**Matching a set value of density in a screen of crystals of space group Pm that contain sulfur**

It was to be determined which of 10 crystals of space group Pm that contain sulfur has a density of 7.07 g/cm³ within 0.20 g/cm³. Candidates were calculated one after the other using SevenNet at the SevenNet-l3i5+D3(BJ) level.

The following table lists the candidates together with their known mean atomic mass.

```
candidate     mean atomic mass (u)
WMo3Te2Se4S2                 92.24
SnSeS                        76.58
PtSnSe2S2                    89.31
NaLiH2S2                     16.01
LuNbS6                       57.53
Ga4Se3S                      68.48
ZnCd2HgS4                    77.38
Bi4Te2Se3S                  136.01
NaCuH2S2                     25.45
Mo4Se3S5                     65.08
```

Since, for crystals of space group Pm that contain sulfur, a higher mean atomic mass has mostly been accompanied by a higher density in earlier results, candidates are chosen with this in view.

1. For Mo4Se3S5, calculated first, the result was 5.88 g/cm³.
2. The value falls short of the target. Accordingly, PtSnSe2S2, whose mean atomic mass is higher at 89.31 u, was calculated next and yielded 6.98 g/cm³.

This crystal meets the tolerance and is recorded as the result of the search, which required two runs.